Calculations with PBE in VASP 6.6.1 locate the strain along [110] under uniaxial stress at which the density of TaMnAlCo (F-43m) comes to 10.121 g/cm³, accepting a deviation of 0.006 g/cm³. We compute this quantity only at -0.75, 0, +0.75 and +1.5 %.

We start at 0 % and obtain 10.198 g/cm³.

With the current value too high, we turn to +1.5 %, because stretching a crystal usually lowers its density. This run yields 10.122 g/cm³. The result meets the tolerance, and no further runs are needed.